The effective hole mass of PdPtSe2S2 (P2_1/c) as a function of biaxial strain in the (001) plane: locating the target

We want the biaxial strain in the (001) plane at which the effective hole mass of PdPtSe2S2 (P2_1/c) comes to 0.65 mₑ, give or take 0.01 mₑ, and we are finding it with PBEsol in VASP 6.6.1. Only -0.8, 0, +0.8 and +1.6 % are open to us as settings for the runs.

At +0.8 %, the starting point, the result is 0.68 mₑ. Since the value is too high and one run can't show the direction, we checked -0.8 % as well, which gives 0.61 mₑ. The linear estimate from the two most recent runs is about +0.11 %, so we went to the nearest available setting, 0 %. That gives 0.65 mₑ. We are now within the tolerance of the target, so no further runs are needed. In total the search took three runs.